Searching crystals of space group Fm-3m that contain fluorine for a wanted minimum direct gap

Calculations with HSE06 in VASP 6.6.1, one candidate at a time, should find which of 10 crystals of space group Fm-3m that contain fluorine has a minimum direct gap of 5.804 eV within 0.200 eV. A relaxation with r2SCAN precedes these calculations and supplies the structures.

For every candidate, we already know the mean atomic mass, listed here:

| candidate | mean atomic mass (u) |
|---|---|
| SnF3 | 44 |
| K2SnF6 | 35 |
| Na3InF6 | 30 |
| Cs2InAgF6 | 60 |
| GeF3 | 32 |
| Rb2InCuF6 | 46 |
| Rb2SnF6 | 45 |
| NaTl2RhF6 | 65 |
| Na3GaF6 | 25 |
| Rb2NaRhF6 | 41 |

The choice follows a trend from earlier results for crystals of space group Fm-3m that contain fluorine: those with a higher mean atomic mass mostly have a smaller minimum direct gap. A first calculation for NaTl2RhF6 yields 3.976 eV. A lower mean atomic mass should raise the value, so we try Cs2InAgF6 (60 u) and find 4.107 eV. The result lies below the target. We therefore turn to Rb2InCuF6, whose mean atomic mass of 46 u is lower, and obtain 1.605 eV. Here the rule of thumb fails: Rb2InCuF6 moves away from the target, which shows that the mean atomic mass is only part of the picture. Since the value is too low, we choose Na3GaF6, with a lower mean atomic mass of 25 u. The calculation gives 7.849 eV. From a straight line through the last two results, the target corresponds to a mean atomic mass of about 32 u. Of the crystals left, GeF3 (32 u) fits best and returns 5.807 eV. So the search ends here, with the crystal it looks for.